The aim here is to find the share of Zn replaced by Mg at which the formation energy of Zn3CdSeS3 (R3m) reaches -1.408 eV/atom, within 0.030 eV/atom. The calculations use r2SCAN in VASP. Calculations were possible only at 0, 33.3, 66.7 and 100 %.

At 66.7 %, the first calculation gives -1.220 eV/atom. The value is above the target. With only one run we cannot tell which direction helps, so we try 100 % as well, which gives -1.397 eV/atom. The result is within the tolerance, so the search is complete after two runs in total.